**Target density of states near the Fermi level: candidates among crystals of space group C2/m**

The task is to find a density of states near the Fermi level of 0.24 states/eV per atom, within 0.02 states/eV per atom, among 16 crystals of space group C2/m. Candidates are calculated one at a time using SCAN in VASP. Before these calculations, all structures were relaxed with a different method, PBE.

The following table gives the known mean atomic mass for all candidates.

```
candidate,mean atomic mass (u)
InBP2,46.89
Zr3HfC4,62.53
FeCo2Te4,97.73
TaNbAl6,54.47
Si3Sn,50.74
Ta3Nb2C5,78.87
CoRu,80.00
AlBP2,24.93
Ta4Ge3,134.53
Nb4SiCN2,54.97
FeCo2S4,43.14
In2Sn5,117.60
Sc5PN4,31.18
Zr2Hf3N5,78.80
Cu5Pd,70.69
FeCo2Se4,69.94
```

In earlier results for crystals of space group C2/m, the mean atomic mass and the density of states near the Fermi level mostly rose together, with a higher mean atomic mass matching a higher density of states near the Fermi level. This informs which candidate comes next. The calculation for FeCo2S4, the first candidate, yields a density of states near the Fermi level of 0.21 states/eV per atom. The value is short of the target, so we pick InBP2, whose mean atomic mass is higher at 46.89 u. The calculation gives 0.23 states/eV per atom. This is within the tolerance, so this crystal is the one sought.